For TiCu (P4/nmm), we search for the biaxial strain in the (100) plane that brings the volume per atom to 13.96 Å³, accepting any result within 0.03 Å³. All runs use r2SCAN in the unnamed code. Runs are available at -2.4, -1.2, 0, +1.2 and +2.4 % and at no other settings.

Starting at 0 %, we get a result of 14.10 Å³. The value obtained so far is too high. Since stretching a crystal usually gives it more volume, the next run uses −2.4 %, which gives 13.82 Å³.

Fitting a straight line through the last two runs, we expect the target near −1.2 %. The closest setting available is −1.2 %, and there the result is 13.96 Å³. This is within the tolerance, so the search is complete.

For reference, the runs are listed below in the order in which they were made.

```
strain (%)  volume per atom (Å³)
0                          14.10
−2.4                       13.82
−1.2                       13.96
```